To settle which pressure yields a lattice parameter a of 4.0270 Å for RuSnAs2 (R3m), within 0.0006 Å, a series of PBEsol calculations was run in VASP. Runs are available at 0, 0.5, 1 and 2 GPa and at no other settings.

The first run, at 0 GPa, gives 4.0295 Å. It is known that pressure usually shortens the lattice parameters. Since the value found so far is too high, the search shifts accordingly to 1 GPa, where the result is 4.0239 Å. A straight line through the last two runs reaches the target at about 0.45 GPa. The nearest available setting is 0.5 GPa, which gives 4.0269 Å. This result is close enough to the target of 4.0270 Å, and the search stops.